Using SevenNet-0+D3(BJ) in SevenNet, I search for the strain along [111] under uniaxial stress at which the maximum zone-centre phonon frequency without LO shift of Hg4Te3Se (P-43m) equals 161.1 cm⁻¹, within 0.6 cm⁻¹. I can only run the calculation at the following settings: -3.6, -2.4, -1.2 and 0 %.

The first run, at 0 %, gives 142.9 cm⁻¹.

My first run used a setting at the end of the range, and its value came out too low. Only settings on one side remain, so I try -2.4 % next, which gives 161.0 cm⁻¹. With this I have reached 161.1 cm⁻¹ within the tolerance, after two runs in all.